Exercise: the strain along [11-20] under uniaxial stress that gives CdHgTeS (P3m1) a chosen volume per atom

Exercise: at which strain along [11-20] under uniaxial stress does the volume per atom of CdHgTeS (P3m1) reach 29.555 Å³, within 0.008 Å³? Calculations with PET-OMAD-S in UPET answer this. We may compute the crystal at -0.75, 0, +0.75 and +1.5 % and at no other setting.

We begin at 0 % and obtain 29.506 Å³. So far the result is too low, and stretching a crystal usually gives it more volume. This points to +1.5 %, which gives 29.599 Å³.

A straight line through the last two runs reaches the target at about +0.79 %. The nearest available setting is +0.75 %, which gives 29.557 Å³. The result meets the target 29.555 Å³ within the tolerance, so no further run is needed.

All runs described above appear in the table below, in the sequence in which they were carried out.

| strain (%) | volume per atom (Å³) |
|---|---|
| 0 | 29.506 |
| 1.5 | 29.599 |
| 0.75 | 29.557 |